This part of the data set asks which of 11 crystals of two elements has a maximum zone-centre phonon frequency without LO shift of 90.6 cm⁻¹, within 20.0 cm⁻¹. The maximum zone-centre phonon frequency without LO shift is calculated for one candidate at a time with r2SCAN in VASP. Listed below is the mean nearest-neighbour distance for each candidate, known from calculations carried out earlier.

```
candidate    structure  mean nearest-neighbour distance (Å)
TiN          NiAs type                               2.1220
VSe            WC type                               2.5100
WSe3         ReO3 type                               2.4529
NbTe         NiAs type                               2.7863
NbP          rock salt                               2.5316
GaGe       zinc blende                               2.4718
MgCd             Fd-3m                               3.0166
SiTe2            I-42d                               2.5285
LiH          rock salt                               2.0037
TiN        zinc blende                               1.9849
YAu          CsCl type                               3.1066
```

Among crystals of two elements, earlier results suggest that the maximum zone-centre phonon frequency without LO shift mostly falls as the mean nearest-neighbour distance rises. The search uses this to choose the next candidate.

The first candidate is WSe3, and its maximum zone-centre phonon frequency without LO shift comes out as 230.3 cm⁻¹.

The last result is too high, so a crystal with a larger mean nearest-neighbour distance is next: NbTe, whose mean nearest-neighbour distance is 2.7863 Å. It gives 194.4 cm⁻¹.

Too high, so the next choice is MgCd, whose mean nearest-neighbour distance is larger (3.0166 Å). The result is 226.2 cm⁻¹.

Against the rule of thumb, the result moved away from the target with MgCd. The mean nearest-neighbour distance does not account for everything, so the search goes on. To bring the result down, the search picks a crystal with a larger mean nearest-neighbour distance: YAu (3.1066 Å). It gives 100.0 cm⁻¹.

This crystal fits the search, and no further candidates are needed.